Which of 9 crystals of space group R3m has a minimum direct gap of 1.82 eV, within 0.06 eV? We calculate the minimum direct gap for one candidate at a time, with PBE+D3(BJ) in VASP. Earlier calculations have already provided the formation energy of every candidate:

\begin{tabular}{lr}
\hline
candidate & formation energy (eV/atom) \\
\hline
SiPbAsP & 0.091 \\
Al2AsP & -0.490 \\
LiGaNCl & -0.918 \\
YBiSe2S & -1.222 \\
YBiTe3 & -0.804 \\
LiNO3 & -0.937 \\
AlInPCl & -0.549 \\
LiAlNCl & -1.334 \\
Bi2Te2S & -0.283 \\
\hline
\end{tabular}

Among crystals of space group R3m, a higher formation energy has mostly gone with a smaller minimum direct gap in earlier results, and the choice follows this. Run 1, YBiTe3: 0.93 eV. Below target. The next candidate, YBiSe2S, has a lower formation energy of -1.222 eV/atom and gives 1.20 eV. Since the value is too low, we pick LiAlNCl, whose formation energy is lower at -1.334 eV/atom. The result is 4.38 eV. With all three runs done, the search has not reached its target of 1.82 eV. The formation energy sought should fall between -1.334 eV/atom and -1.222 eV/atom, as the results and the search rule indicate, but the untried candidates all lie outside that range. The closest value, 1.20 eV, belongs to YBiSe2S.